Calculations with PET-OMat-S in UPET locate the strain along [100] under uniaxial stress that brings the density of Ti2Ta2NiRu5 (P4mm) to 11.527 g/cm³, within 0.008 g/cm³. The computed data cover only the settings -3.6, -2.4, -1.2 and 0 %.

Initially, at 0 %, the value is 11.469 g/cm³.

The result is too low, and because stretching a crystal usually lowers its density, the correction points toward −1.2 %. The run there gives 11.522 g/cm³.

The result matches the target of 11.527 g/cm³ within the tolerance, so the search ends after two runs.